**The minimum direct gap of crystals of space group C2/m that contain oxygen and the search for a target value**

We want to find which of 13 crystals of space group C2/m that contain oxygen has a minimum direct gap of 2.37 eV, within 0.10 eV. We calculate the minimum direct gap for one candidate at a time with LDA in CP2K. Before these calculations, we relax the crystal structures with r2SCAN. We already know the mean atomic mass of all candidates, as the following table shows.

\begin{tabular}{lr}
\hline
candidate & mean atomic mass (u) \\
\hline
ScIn2Cu3O6 & 47 \\
AlGa2Ag3O6 & 49 \\
NaTi2BiO6 & 42 \\
TiO2 & 27 \\
LaCO & 56 \\
Mg2P2O7 & 20 \\
Ga2O3 & 37 \\
Zr2Al2O7 & 32 \\
Mg2As2O7 & 28 \\
Mg2Sb2O7 & 37 \\
Al2Ga2GeO8 & 30 \\
GaInCu2O4 & 47 \\
Mg2Bi2O7 & 53 \\
\hline
\end{tabular}

Earlier results show a trend for crystals of space group C2/m that contain oxygen. When their mean atomic mass is higher, their minimum direct gap is mostly smaller, so I let this guide the choice.

Our first calculation treats Mg2Bi2O7 and gives a minimum direct gap of 0.63 eV.

To raise the result, we look for a crystal with a lower mean atomic mass. Mg2Sb2O7, at 37 u, gives 2.39 eV.

We reach the target with Mg2Sb2O7, which gives 2.39 eV, after two runs in total.